## Searching crystals that contain hafnium for a given band gap

The task is to find, among 9 crystals that contain hafnium, a crystal with a band gap of 5.116 eV within 0.300 eV. We use DD-PBE0 in the unnamed plane-wave code and treat the candidates one by one. The geometries rest on r2SCAN, with which we relax each crystal before the calculations reported here. Before any calculation, we have the mean atomic mass of every candidate, as follows.

| candidate | structure | mean atomic mass (u) |
|---|---|---|
| Hf2SiGeO8 | I-4m2 | 48.81 |
| HfSiO4 | I4_1/amd | 45.10 |
| Hf3SiO8 | Immm | 57.63 |
| HfSiO4 | I4_1md | 45.10 |
| HfRhSb | half-Heusler | 134.39 |
| HfSi3O8 | Immm | 32.56 |
| HfRhBi | half-Heusler | 163.46 |
| HfRhP | half-Heusler | 104.12 |
| HfGeO4 | I4_1/amd | 52.52 |

The choice of the next candidate follows a trend seen in earlier results for crystals that contain hafnium: a higher mean atomic mass mostly comes with a smaller band gap. The search starts with HfRhSb. Its band gap is 1.406 eV. The value lies below the target. We therefore choose Hf3SiO8, with a lower mean atomic mass of 57.63 u, and obtain 4.997 eV. The crystal therefore satisfies the condition, and the search stops here.